Problem: for Ta8CN7 (Pm), which strain along [100] under uniaxial stress brings the mean nearest-neighbour distance to 2.0365 Å within 0.0010 Å? Each trial is an r2SCAN calculation in VASP 6.6.1. The available settings are limited to -3, -1.5, 0, +1.5 and +3 %.

We begin at 0 % and obtain 2.0505 Å. Because stretching a crystal usually moves its atoms apart, a result that is too high calls for −3 % next. It gives 2.0362 Å. So the setting sought is −3 %, where the value is 2.0362 Å. It took two runs to reach 2.0365 Å. Exactly 2.0365 Å would lie at about −2.94 %, by interpolation between the runs.